# Searching crystals that contain silver for a target elastic constant C12

Sought: a crystal among 12 crystals that contain silver with an elastic constant C12 of 32.4 GPa, to within 4.0 GPa. Calculations use PET-MAD-S 1.6 in UPET, one candidate after another. Earlier calculations give the volume per atom of each candidate, as listed below.

```
candidate   structure  volume per atom (Å³)
AgGaS2          I-42d                 21.55
LiAgCl3           R3c                 21.20
YGaAg2H8          I-4                 10.54
BeAg2SnS4       I-42m                 21.15
K2Ag2TeSe        P4mm                 28.24
Cu2AgSbS4       I-42m                 20.85
TiInAgPd        F-43m                 17.08
BaIn2AgIr        I4mm                 25.11
TiGaAgPd        F-43m                 15.58
InCu2Ag          P3m1                 15.42
Y3Ag3SiPb2      P-62m                 23.02
TiAl2Ag         P-6m2                 16.31
```

The choice rests on earlier results for crystals that contain silver, in which a larger volume per atom mostly comes with a lower elastic constant C12.

The first calculation, for TiGaAgPd, gives 133.6 GPa. Since the value is too high, K2Ag2TeSe follows, with its larger volume per atom of 28.24 Å³. The result is 9.7 GPa. A straight line through the last two results puts the target at a volume per atom of about 25.92 Å³. Of those left, BaIn2AgIr comes nearest (25.11 Å³), and it gives 33.2 GPa. This crystal meets the target within the tolerance, which ends the search.